The strain along [0001] under uniaxial stress at which CdHgSeS (P3m1) has the wanted volume per atom

Which strain along [0001] under uniaxial stress puts the volume per atom of CdHgSeS (P3m1) at 25.445 Å³, within 0.010 Å³? Calculations with PBEsol+D3 in SIESTA 5.4.2 settle it. Runs are only available at -1.6, -0.8, 0, +0.8 and +1.6 %.

A first run at +0.8 % gives 25.636 Å³. The value is too high, and since stretching a crystal usually gives it more volume, the next run uses 0 %. It gives 25.571 Å³. A straight line through the last two runs reaches the target at about −1.55 %. The nearest available setting is −1.6 %, which gives 25.445 Å³. This is within the tolerance, and the search is done.